# Finding the biaxial strain in the (001) plane that gives BaSrZr2O6 (Amm2) its desired in-plane stress

At which biaxial strain in the (001) plane does the in-plane stress of BaSrZr2O6 (Amm2) reach −1.4 GPa, within 0.3 GPa? Calculations with PBEsol in VASP 6.6.1 are used to answer this question. Calculations are available only at the following settings: -1, -0.5, +0.5 and +1 %.

The first run, at −1 %, gives −3.2 GPa. It is well established that more stretching needs more tensile stress. As the current result was too low, the setting +0.5 % was the sensible next choice, and it returned 1.5 GPa. A linear estimate from the two most recent results points to roughly −0.43 %. The closest setting that can be used is −0.5 %, and it yields −1.6 GPa. The value is acceptably close to −1.4 GPa, and no further runs are required.